### Value of biaxial strain in the (0001) plane giving a required electronic permittivity for MgZnO2 (P3m1)

Which biaxial strain in the (0001) plane gives MgZnO2 (P3m1) an electronic permittivity of 3.77, within 0.01? This is determined with PBE in the unnamed code. The available settings are limited to -1.5, 0, +1.5 and +3 %.

The search starts at 0 %, with a result of 3.80.

This is too high, and one run does not show which way to go. A second run at +1.5 % gives 3.84.

The last two runs, joined by a straight line, put the target at about -1.1 %. The run at -1.5 %, nearest available, gives 3.77.

That is close enough to the target, so the search stops here.